# Selecting from crystals of space group C2/m by effective electron mass

Our target is an effective electron mass of 0.206 mₑ, with a tolerance of 0.005 mₑ, somewhere among 8 crystals of space group C2/m. We calculate the candidates one by one with revPBE in SIESTA 5.4.2.

The following table gives the band gap for each candidate, as obtained in earlier calculations.

| candidate | band gap (eV) |
|---|---|
| Sr2HfSnN4 | 0.950 |
| MgSiO3 | 4.050 |
| Mg3ZnCd2O6 | 1.379 |
| Mg2ZnCd3O6 | 0.655 |
| Al2Ga2SnO8 | 2.214 |
| ZnSiO3 | 2.677 |
| In2Ge2O7 | 1.410 |
| In2SiGeO7 | 1.879 |

To choose the next candidate, the workflow relies on earlier results for crystals of space group C2/m: in these, a larger band gap mostly comes with a larger effective electron mass.

For the first candidate, MgSiO3, the calculation gives 0.368 mₑ.

Too high, so we choose a smaller band gap. The next candidate is In2Ge2O7 (1.410 eV), which gives 0.206 mₑ.

The result for In2Ge2O7, 0.206 mₑ, lies within the tolerance, so we stop here. It took two runs to reach 0.206 mₑ.